### Search over thickness of a film with (11-20) faces for a target ionisation energy of Al2CS (R3m)

We look for the thickness of a film with (11-20) faces that brings the ionisation energy of Al2CS (R3m) to 4.748 eV, to within 0.008 eV, with PBE calculations run in VASP. The available settings are 3.5, 6.9, 10.4 and 13.8 Å, and no others.

The first run, at 13.8 Å, gives 4.722 eV. Since the first run, at an extreme setting, came out too low, the search can only move in one direction. 6.9 Å is next and yields 4.827 eV. The next run, at 10.4 Å, lies inside the bracket formed by 6.9 Å and 13.8 Å, which contains the target. It gives 4.746 eV. The result is close enough to 4.748 eV, and the search ends here.